### The pressure at which AlSb (R-3m) reaches a given mean nearest-neighbour distance

The question here is what pressure brings the mean nearest-neighbour distance of AlSb (R-3m) to 3.0150 Å, within 0.0040 Å. Runs with r2SCAN in VASP 6.6.1 are used to find it. Within this data set, results can only be looked up at 0, 2, 4 and 6 GPa.

A first run is made at 4 GPa. It gives 3.0396 Å.

The current value is too high, and pressure usually brings the atoms closer together. The search therefore moves to 6 GPa, which gives 3.0156 Å. This meets the target of 3.0150 Å within the tolerance. The search took two runs in total.